Matching a target density within a set of crystals that contain oxygen

Our target is a density of 8.0 g/cm³, within 0.2 g/cm³, among 12 crystals that contain oxygen. Candidates are calculated one at a time with SevenNet-0+D3(BJ) in SevenNet. The mean atomic mass of each candidate is already available, as the following table shows.

| candidate | structure | mean atomic mass (u) |
|---|---|---|
| Sc2GaInO6 | Cm | 37.04 |
| La2InFeO6 | R-3 | 54.45 |
| AlGa3O6 | R3 | 33.21 |
| SiSnN2O | Cc | 38.16 |
| BaSc2ZrO6 | P4/mmm | 41.45 |
| TaBi3O7 | P-1 | 83.63 |
| BaHfSO2 | P4/mmm | 75.98 |
| NbAsO5 | Pnma | 35.40 |
| V4Ag2O11 | C2/m | 35.03 |
| BaHf2O5 | C2/m | 71.79 |
| SiO2 | P6_222 | 20.03 |
| NaLiTa2O6 | R3 | 48.78 |

Among crystals that contain oxygen, a higher mean atomic mass has mostly gone together with a higher density in earlier results. This trend guides which candidate we try next. For TaBi3O7, the first candidate, we obtain 9.4 g/cm³. To bring the result down, we pick a crystal with a lower mean atomic mass, namely BaHf2O5 (71.79 u), and obtain 8.0 g/cm³. This meets the target of 8.0 g/cm³ within the tolerance, so the search ends with this crystal.